The question was at which biaxial strain in the (0001) plane the in-plane stress of ZnS (P6_3mc) reached 1.22 GPa, within 0.20 GPa. We answered it with MACE-MPA-0 calculations in MACE. Runs were possible only at -1.6, -0.8, +0.8 and +1.6 %.

The first run was at +1.6 %. It gave 2.24 GPa. So far the result was too high. It is known that more stretching needs more tensile stress. That pointed to −0.8 % as the next setting. The run gave −1.22 GPa.

A linear estimate put the target at about +0.89 %. The next run used +0.8 %, the nearest setting. Result: 1.16 GPa. That met the tolerance. The search was over after three runs.